## A target Young's modulus among crystals of space group F-43m

Which of 8 crystals of space group F-43m has a Young's modulus of 320.7 GPa, within 10.0 GPa? We calculate the Young's modulus for one candidate at a time, with PBEsol in ABINIT 10.8.3.

The table below shows the formation energy for each candidate, taken from earlier calculations.

| candidate | formation energy (eV/atom) |
|---|---|
| TaNbW2 | −0.07 |
| TaW2Mo | −0.11 |
| Li2ZnAl | −0.22 |
| TaRuW2 | −0.04 |
| LiMgAgSn | −0.30 |
| SnSiO4 | −1.99 |
| LiMgRhSn | −0.54 |
| TiSiO4 | −2.95 |

Earlier data on crystals of space group F-43m show a trend. Those with a higher formation energy mostly also have a higher Young's modulus. We let this trend guide the search.

First we calculate TaNbW2. We get 227.9 GPa. Too low. TaRuW2 has a higher formation energy, −0.04 eV/atom. Its result is 323.3 GPa. This is the crystal we are looking for, so the search ends.